At which biaxial strain in the (001) plane does the minimum direct gap of Ca3PbF8 (Cmmm) reach 5.250 eV, within 0.020 eV? PBE calculations in VASP are used to find out. Runs are restricted to -3, -1.5, 0, +1.5 and +3 %, with no intermediate settings possible.

The first run, at 0 %, gives 5.128 eV. With the value too low and only one point so far, the next calculation is placed at -3 %, which yields 5.249 eV. This meets the target within the tolerance, which ends the search.